## Tuning the lattice parameter b of Hf2PS2Cl (single layer) by share of S replaced by Se

We search for the share of S replaced by Se that brings the lattice parameter b of Hf2PS2Cl (single layer) to 6.3617 Å within 0.0040 Å, using PET-OMAD-S in UPET. Runs are available at 0, 25, 50, 75 and 100 % and at no other setting.

At 0 %, the first calculation yields 6.2987 Å. Because the first run sits at an extreme setting and falls short of the target, every remaining candidate lies on one side of it. The next run uses 50 % and yields 6.3388 Å. From the last two runs, a linear estimate puts the target at about 79 %. The run at 75 %, the nearest available setting, returns 6.3592 Å. The result lies within the tolerance, which ends the search after three runs.